### A search of crystals that contain magnesium for a prescribed Debye temperature

Calculations with MACE-MPA-0 in MACE 0.3.16 are made, one candidate after another, to find which of 12 crystals that contain magnesium reaches a Debye temperature of 320.1 K within 20.0 K. Previous calculations have established the mean nearest-neighbour distance of all candidates. The values are collected in the table that follows.

```
candidate     structure  mean nearest-neighbour distance (Å)
CaMgSnPBr3         Pmmm                               2.8746
MgGaInO4           Imma                               2.0424
Mg2GaIn2Hg           Pm                               2.9674
MgAl10In           C2/m                               2.8558
Mg8TeSeS6            Pm                               2.5016
Ca2Mg2CdO5         Immm                               2.2244
MgZnCdHgSe4          Pm                               2.5719
MgTiTa2O8            P2                               1.9342
Mg3ZnSe4           C2/m                               2.7176
MgZrAl2O6        P4/mmm                               1.9686
MgTi4ZnS8         F-43m                               2.3844
MgZnGeO4     I2_12_12_1                               1.8411
```

The choice follows a trend seen in earlier results for crystals that contain magnesium, in which a larger mean nearest-neighbour distance mostly goes with a lower Debye temperature.

The first candidate is Ca2Mg2CdO5, for which the Debye temperature comes out as 605.4 K.

A larger mean nearest-neighbour distance is called for, as the last value was too high. For MgAl10In, with a mean nearest-neighbour distance of 2.8558 Å, the calculation gives 331.6 K.

Its value lies within the tolerance, and this crystal is accordingly the one that was sought. The search required two runs.